The runs below search for the biaxial strain in the (0001) plane that gives AlMo3C2 (P6_3/mmc) a mean nearest-neighbour distance of 2.222 Å, allowing 0.001 Å either way. They were done with r2SCAN in the unnamed code. Within this data set, results can only be looked up at -2.4, -1.2, 0, +1.2 and +2.4 %.

A first run is made at 0 %. It gives 2.227 Å.
The current value is too high, and stretching a crystal usually moves its atoms apart. The search therefore moves to -2.4 %, which gives 2.219 Å.
A straight line through the last two runs reaches the target at about -1.5 %. The nearest available setting is -1.2 %, which gives 2.223 Å.
Since this falls within the tolerance, the search is complete.